Here the task was to find, among 12 crystals that contain phosphorus, a crystal with a band gap of 0.51 eV (tolerance 0.07 eV). We worked through them one by one with PBE calculations in Quantum ESPRESSO.

Earlier calculations had already given us the formation energy of all the candidates. They are listed here.

| candidate | structure | formation energy (eV/atom) |
|---|---|---|
| SnP | NiAs type | 0.04 |
| Mg2PCl | P3m1 | -1.09 |
| GaB2PN2 | P3m1 | -0.35 |
| Al2GaInP4 | Cm | -0.47 |
| TaNbP2O10 | P4mm | -2.50 |
| Co4GeP | P-6m2 | -0.14 |
| WP2 | P6_3/mmc | -0.35 |
| In5Sb3P2 | I-4m2 | -0.12 |
| Ca8SbAsP2I4 | P-1 | -1.43 |
| CuRu2P2I2 | F-43m | -0.18 |
| Ba3ZnP2Te | P4/mmm | -1.12 |
| Ga3P2N | Cc | -0.33 |

The choice was guided by earlier results for crystals that contain phosphorus, where those with a higher formation energy mostly had a smaller band gap.

We started with SnP, which gave 0.00 eV.

It was too low, so we went for a crystal with a lower formation energy. That was Ga3P2N, at -0.33 eV/atom, and it came out at 0.91 eV.

Going by a straight line through the two latest results, we wanted a formation energy near -0.17 eV/atom. That pointed to CuRu2P2I2, with -0.18 eV/atom, which gave 0.00 eV.

So this is where the search ended. From the results so far and the rule we followed, the crystal we wanted should have had a formation energy between -0.33 eV/atom and -0.18 eV/atom, but none of the untried candidates fell in that range. The closest we got was Ga3P2N, at 0.91 eV, and that was after three runs.